## Searching crystals with the cubic perovskite structure for a target minimum direct gap

We are looking for a crystal among 16 crystals with the cubic perovskite structure whose minimum direct gap is 2.6 eV, give or take 0.4 eV. Each candidate is calculated separately with G0W0@PBE in VASP. Before running these calculations, we relaxed all structures with PBEsol. The following table gives the known mean atomic mass for each candidate.

```
candidate,mean atomic mass (u)
TiGeO3,33.7
NaMgF3,20.9
KZnF3,32.3
AgNbO3,49.8
CaTiO3,27.2
TlPbI3,158.5
RbZnF3,41.6
LiMgF3,17.6
KMgF3,24.1
SrHfS3,72.5
BaZrO3,55.3
CsPbF3,79.4
AlBiO3,56.8
ScBiO3,60.4
SrHfO3,62.8
MgTiO3,24.0
```

For crystals with the cubic perovskite structure, earlier results suggest that the mean atomic mass and the minimum direct gap move in opposite directions: a higher mean atomic mass mostly means a smaller minimum direct gap. The choice of candidate follows this rule.

The search begins with ScBiO3. Its minimum direct gap is 1.4 eV. We are below the target. The next crystal, AgNbO3, has a lower mean atomic mass (49.8 u) and gives 2.8 eV. This crystal meets the target of 2.6 eV within the tolerance, so we stop after two runs.